In this part I wanted to find out which of 12 point defects in crystals that contain magnesium has a defect formation energy of 1.88 eV, within 0.20 eV. I calculated the defect formation energy for one candidate at a time with PBE in VASP.

For each candidate, the outward shift of the neighbours is known from earlier calculations, as shown in the following table.

```
candidate   crystal structure                                                                   defect  mean outward shift of neighbours (Å)
Mg4Te3S                 P-4m2    S vacancy, +0.75% biaxial strain in the (001) plane, cell of 31 atoms                                  −0.1
Mg5Hg3               P6_3/mcm                        Hg-on-Mg antisite (5-fold site), cell of 32 atoms                                   0.0
LiMgSb           half-Heusler                                             Li vacancy, cell of 47 atoms                                  −0.3
Mg3Zn4CdO8                 Pm                                O vacancy (site 4 of 6), cell of 31 atoms                                  −0.2
MgIn3Pt2                  R3m                                             Mg vacancy, cell of 23 atoms                                   0.1
Mg2ZnO3                  Immm                                             Zn vacancy, cell of 29 atoms                                   0.1
MgAl2O4                spinel                                              O vacancy, cell of 27 atoms                                   0.0
Mg4SiGeO8                P3m1                        Ge-on-Mg antisite (site 1 of 2), cell of 28 atoms                                   0.1
Li2Mg4NiPt               R-3m        Pt-on-Mg antisite (next to 4 Li, 1 Ni and 3 Pt), cell of 32 atoms                                  −0.1
MgHg2                  I4/mmm                                             Hg vacancy, cell of 26 atoms                                  −0.1
MgTe                   Cmc2_1  Te vacancy, +1.5% biaxial strain in the (10-10) plane, cell of 31 atoms                                  −0.3
MgCr2O4              I4_1/amd                                             Mg vacancy, cell of 27 atoms                                   0.1
```

Earlier results for point defects in crystals that contain magnesium show that those with a larger outward shift of the neighbours mostly have a higher defect formation energy. I used this to guide my choice.

I started with the Hg-on-Mg antisite in Mg5Hg3, which gave 0.89 eV.

Because the result was too low, I looked for a larger outward shift of the neighbours and chose the Mg vacancy in MgIn3Pt2 at 0.1 Å. I got 2.05 eV.

This crystal is the one I was looking for, so the search ended there.